We look for the biaxial strain in its plane that brings the electron affinity of BiSbTe2S (single layer) to 4.738 eV, to within 0.010 eV, with PBE+SOC calculations run in VASP 6.6.1. Relaxation of the structures had been done earlier, with PBE. The available settings are -1, -0.5, 0, +0.5 and +1 %, and no others.

A first calculation at +0.5 % yields 4.793 eV.

The value is too high, and with only one run the direction is open, so a second run is made at 0 %. Result: 4.731 eV. That meets the target 4.738 eV within the tolerance. Search complete after two runs.